## HfNbNi2 (P4/mmm): finding the pressure that gives a chosen lattice parameter c

The task is to find the pressure that gives HfNbNi2 (P4/mmm) a lattice parameter c of 6.344 Å, to within 0.004 Å. The lattice parameter c is calculated with PET-OMat-S in UPET. The settings open to calculation are 0, 3, 6 and 9 GPa.

We begin at 0 GPa. The result is 6.406 Å. The value so far is too high. It is known that pressure usually shortens the lattice parameters. The next setting is therefore 6 GPa, on the side this points to. It gives 6.341 Å. This meets the target of 6.344 Å within the tolerance. The search stops after two runs. Interpolation puts the setting for exactly 6.344 Å at about 5.72 GPa.